Adjusting pressure to set the density of Cu3Au (Cu3Au type)

Target: a density of 13.09 g/cm³ (tolerance 0.06 g/cm³) for Cu3Au (Cu3Au type), adjusted through the pressure. Method: r2SCAN, the unnamed code. Calculations are available only at 0, 5, 10, 15 and 20 GPa.

The initial calculation at 0 GPa yields 12.37 g/cm³. Because pressure raises the density and the present value is too low, setting 5 GPa was taken next. It gave 12.73 g/cm³.

Drawing a straight line through the last two points places the target at about 10.0 GPa. The run at 10 GPa, the nearest available setting, gives 13.06 g/cm³. The run at 10 GPa gives 13.06 g/cm³, which meets the target of 13.09 g/cm³. The search required three runs.